## Biaxial strain in the (0001) plane required for a target mean nearest-neighbour distance in BaPb3 (R-3m)

At which biaxial strain in the (0001) plane does the mean nearest-neighbour distance of BaPb3 (R-3m) come to 3.394 Å, to within 0.001 Å? Calculations with r2SCAN in VASP are used to find out. Runs are limited to -1.6, -0.8, 0, +0.8 and +1.6 %.

The search starts at -0.8 %, with a result of 3.379 Å. Stretching a crystal usually moves its atoms apart, and the value so far is too low. The next run accordingly uses 0 % and yields 3.384 Å. A straight line through the last two runs reaches the target at about +1.60 %. The nearest available setting is +1.6 %, which gives 3.394 Å. The deviation from the target is within the tolerance, which ends the search.